# Finding a crystal with a chosen effective electron mass among crystals of space group P4/mmm

To find which of 8 crystals of space group P4/mmm has an effective electron mass of 0.261 mₑ within 0.020 mₑ, candidates are calculated one at a time with LDA (VWN) in FLEUR. All structures used here had previously been relaxed with PBEsol. Earlier calculations give the band gap of each candidate, as listed below.

| candidate | band gap (eV) |
|---|---|
| Ba2ZrPbO6 | 0.5 |
| SrLi4Se2I2 | 1.9 |
| SrCdF4 | 3.8 |
| Mg2ZrTiO6 | 1.0 |
| SrZrTeO2 | 1.5 |
| BaHfAl2O6 | 2.0 |
| Sc2BiIO4 | 2.0 |
| Sc2BiBrO4 | 2.2 |

Among crystals of space group P4/mmm, a larger band gap has mostly gone with a larger effective electron mass in earlier results, and the search uses this as a guide.

1. The first candidate is Ba2ZrPbO6, with an effective electron mass of 0.206 mₑ.
2. Since the value is too low, the search turns to a larger band gap, choosing Mg2ZrTiO6 (1.0 eV). It gives 0.270 mₑ.

This is the crystal the search was looking for, found after two runs.